**Which of the crystals of three elements has the wanted density**

Among 13 crystals of three elements, we looked for one with a density of 5.136 g/cm³, within 0.200 g/cm³. The density was calculated with PBE in the unnamed code, candidate by candidate. The table below lists the known mean atomic mass of each candidate.

| candidate | structure | mean atomic mass (u) |
|---|---|---|
| Na2ReP2 | I4/mmm | 58.83 |
| LuSc4Se3 | Pm-3m | 73.96 |
| AlFe3B | P4mm | 41.07 |
| LiMgCl2 | P-4m2 | 25.54 |
| ZrPd2Se5 | P-3m1 | 87.36 |
| Al3B2N5 | Cm | 17.26 |
| YAl2N3 | R-3m | 30.82 |
| TaSnO | P4/mmm | 105.22 |
| Ti3NiSi4 | P4mm | 39.33 |
| Ga2SnTe2 | P-3m1 | 102.67 |
| KAlPb3 | P6_3/mmc | 137.54 |
| MgZn4O | P6/mmm | 50.30 |
| PdRu2B4 | P3m1 | 50.26 |

For crystals of three elements, earlier data linked mean atomic mass and density. A higher mean atomic mass mostly came with a higher density. That guided which candidate we tried. Al3B2N5 was calculated first. The density was 2.309 g/cm³. Below the target. A crystal with a higher mean atomic mass was needed. We took LuSc4Se3 (73.96 u), which gave 5.518 g/cm³. From the last two results, a straight line pointed to a mean atomic mass near 67.21 u. We took Na2ReP2, whose mean atomic mass was 58.83 u. It gave 6.269 g/cm³. The result for Na2ReP2 moved away from the target. This went against the rule of thumb. So mean atomic mass was not all that counted. The search went on. To bring the value down, the next candidate is AlFe3B, with a lower mean atomic mass of 41.07 u. It gives 5.243 g/cm³. This was the one. It met the target of 5.136 g/cm³, and the search ended after four runs.